**Setting the electron affinity of ZnSe (zinc blende) by variation of thickness of a film with (110) faces**

The aim is to find the thickness of a film with (110) faces that brings the electron affinity of ZnSe (zinc blende) to 3.66 eV, within a tolerance of 0.01 eV. The calculations are carried out with HSE06@PBE in GPAW. The geometries were not relaxed in these calculations but taken from an earlier relaxation with PBE. The accessible settings are limited to 6.1, 8.1, 10.1 and 12.2 Å, and the answer is therefore confined to these values.

Starting at 6.1 Å, the calculation yielded 3.58 eV. Since the first run already sat at the end of the range and fell short of the target, the only settings left to test are on the opposite side. Setting 10.1 Å was taken next and gave 3.75 eV. The target is enclosed by the runs at 6.1 Å and 10.1 Å. A run at 8.1 Å, which lies between them, gave 3.67 eV. The result agrees with the target of 3.66 eV within the tolerance, so no further runs are needed. The search took three runs.

A complete record of the runs, arranged in the order in which they were performed, is given below.

| thickness (Å) | electron affinity (eV) |
|---|---|
| 6.1 | 3.58 |
| 10.1 | 3.75 |
| 8.1 | 3.67 |